The aim is to find the strain along [0001] under uniaxial stress at which Ti4AlN3 (P6_3/mmc) attains a uniaxial stress of 4.7 GPa, to within 0.9 GPa. Calculations with PET-MAD-S 1.6+D3(BJ) in UPET 0.3.1 provide the answer. Only the settings -3, -1.5, +1.5 and +3 % enter the calculations, so the answer must come from among them.

Starting at -3 %, we find -9.6 GPa. The current result is too low, and more stretching needs more tensile stress. The next run therefore uses -1.5 % and yields -4.8 GPa. From the last two runs, a linear estimate gives about +1.5 %. The nearest setting we can use is +1.5 %, which yields 4.6 GPa. This is within the tolerance of the target value, so the search ends.